The aim here is an ionisation energy of 5.780 eV for AlAs (zinc blende), accurate to 0.007 eV, and the setting to vary is the thickness of a film with (110) faces. All runs use HSE06 in VASP. The structures used here were not relaxed with the same method. They had been relaxed earlier with PBE. It is worth stating the constraint explicitly: the only settings available for runs are 4.1, 10.1, 16.2 and 22.3 Å.

A first run at 4.1 Å yields 6.136 eV. With the first run at one end of the range and its value too high, there is only one direction left to search. 16.2 Å comes next and yields 5.800 eV. The step helped but fell short, so we push on to 22.3 Å, which yields 5.783 eV. That meets the tolerance, and we can stop after three runs.